Our target is a bulk modulus of 25 GPa for TaCu3Te2S2 (Cmm2), within 1 GPa. We vary the share of Cu replaced by Ag and calculate each setting with PET-OMat-S in UPET. We restrict the search to 0, 33.3, 66.7 and 100 %, since the setup allows runs at these settings only.

The first result is 30 GPa, at 33.3 %.

This is too high, and one run does not show which way to go, so we make a second run at 100 %. It gives 21 GPa.

Drawing a straight line through the last two results, we expect the target at about 70 %. The closest setting we can use is 66.7 %, which gives 25 GPa.

The value is close enough to 25 GPa, so no further runs follow.